## Finding the biaxial strain in the (001) plane that gives MgF2 (rutile) a chosen maximum zone-centre phonon frequency without LO shift

We seek the biaxial strain in the (001) plane at which MgF2 (rutile) has a maximum zone-centre phonon frequency without LO shift of 521.70 cm⁻¹, to within 3.00 cm⁻¹. The answer comes from PBEsol calculations run in VASP. The accessible settings are limited to -3.6, -2.4, -1.2 and 0 %.

Starting at -2.4 %, the calculation returns 539.78 cm⁻¹.

The value so far exceeds the target. To find the direction, a second run is made at -3.6 %, which gives 557.33 cm⁻¹.

The last two runs define a straight line that meets the target at roughly -1.2 %. The setting -1.2 % lies closest to this. It gives 523.07 cm⁻¹.

This lies within the tolerance of the target, and the search ends.